The task is to find, among 8 crystals of space group P4/mmm that contain nickel, a crystal whose density of states near the Fermi level is 0.455 states/eV per atom within 0.030 states/eV per atom. Each candidate is calculated in turn with r2SCAN+rVV10, using VASP. The crystal structures had been relaxed beforehand with PBEsol. The table lists the candidates together with their mean atomic masses, which are already known.

```
candidate  mean atomic mass (u)
NiPtRu2                     114
Fe2CoNi5                     58
FeNi5PdRe                    80
Fe5Co4Ni                     57
TiNi2W                       87
Co2NiPt                      93
NiRu                         80
Al2NiRu                      53
```

Previous results for crystals of space group P4/mmm that contain nickel suggest that a higher mean atomic mass generally accompanies a higher density of states near the Fermi level. The choice of candidate is guided by this. We begin with NiPtRu2, and its density of states near the Fermi level is found to be 1.558 states/eV per atom. The result is above the target. The next candidate should have a lower mean atomic mass, and Fe5Co4Ni, at 57 u, gives 0.633 states/eV per atom. Drawing a straight line through the two most recent results, we expect the target near a mean atomic mass of 46 u. The closest remaining candidate is Al2NiRu, at 53 u, which yields 0.208 states/eV per atom. Taking the results so far together with the rule that has guided the search, the crystal we are looking for should have a mean atomic mass between 53 u and 57 u. None of the candidates not yet tried falls within that range, so the search ends here. The closest result was that of Fe5Co4Ni, at 0.633 states/eV per atom.